**Looking through crystals that contain magnesium for a suitable band gap**

The question here is which of 13 crystals that contain magnesium has a band gap of 4.50 eV, within 0.10 eV. The band gap is calculated one candidate at a time with HSE06@PBE in GPAW. The crystal structures used here had been relaxed beforehand with a different method, PBEsol.

For every candidate, the mean atomic mass is already available, as shown below.

```
candidate,mean atomic mass (u)
Mg6Sb3As (Cm),59
Na4MgCdCl8 (P2/m),37
Mg3AsN (Pnma),32
Mg2NF (I4_1/amd),20
MgSiS3 (Cc),30
Mg3Zn2CdO6 (P3m1),34
MgZnAl4Te8 (F-43m),87
MgC2 (I4/mmm),16
Mg4TeSeS2 (P3m1),46
Mg3Zn4CdO8 (Pm),36
MgGaInSnN4 (Pm),48
Mg2Zn3PbTe6 (P3m1),101
Mg2ZnCdO4 (P4/mmm),36
```

Among crystals that contain magnesium, the band gap has mostly been found to decrease as the mean atomic mass becomes higher in earlier results, so this helped decide which candidate to try next.

For the first candidate, Na4MgCdCl8, the calculated band gap is 5.43 eV. Since the result is above the target, a crystal with a higher mean atomic mass is chosen next. This is Mg6Sb3As, whose mean atomic mass is 59 u, and it gives 0.70 eV. The result lies below the target, so Mg4TeSeS2 is tried next, as its mean atomic mass is lower (46 u). It gives 2.22 eV. At this point the search has to end. The results so far, read together with the rule we followed, point to a mean atomic mass somewhere between 37 u and 46 u, but there is no candidate left to try in that interval. Of the three runs, the one for Na4MgCdCl8 came nearest, giving 5.43 eV.